The pressure that gives AlGaIn2S6 (P-6m2) a chosen mean nearest-neighbour distance

At which pressure does the mean nearest-neighbour distance of AlGaIn2S6 (P-6m2) reach 2.4276 Å? A deviation of 0.0010 Å is allowed. The runs use r2SCAN in the unnamed plane-wave code. The settings at which a calculation may be performed are restricted to 0, 0.5, 1, 1.5 and 2 GPa.

At 0 GPa, the first run yields 2.4420 Å.
So far the result was too high. It is known that pressure usually brings the atoms closer together. That pointed to 1 GPa as the next setting. The run gave 2.4321 Å.
A linear estimate puts the target near 1.45 GPa. The nearest setting available is 1.5 GPa. There the result is 2.4274 Å.
This result is within the tolerance. In total the search used three runs.